Finding the strain along [0001] under uniaxial stress that gives Y2InN3 (P-3m1) a set mean nearest-neighbour distance

We calculate the mean nearest-neighbour distance of Y2InN3 (P-3m1) with LDA in CP2K 2026.2 at several values of the strain along [0001] under uniaxial stress until it equals 2.3802 Å within 0.0009 Å. The search is restricted to the settings -2, -1, 0, +1 and +2 %.

At 0 %: 2.3713 Å. Because stretching a crystal usually moves its atoms apart, a value that is too low calls for +1 %. Result: 2.3758 Å. The last two runs, joined by a straight line, point to about +2.0 %. At +2 %, the closest available, the result is 2.3806 Å. This is within the tolerance of the target, so the search ends.